Which pressure gives AsI3 (R-3) an effective electron mass of 0.405 mₑ, within 0.010 mₑ? Runs with PBEsol+D3 in GPAW 26.7.0 settle it. The crystal structures were relaxed beforehand with r2SCAN+D3(BJ). Runs are possible only at the following settings: 0, 0.5, 1 and 1.5 GPa.

The first run, at 1 GPa, gives 0.445 mₑ. Too high. One point gives no direction, so the next run is at 1.5 GPa, with 0.408 mₑ. Close enough to the target. Search finished after two runs.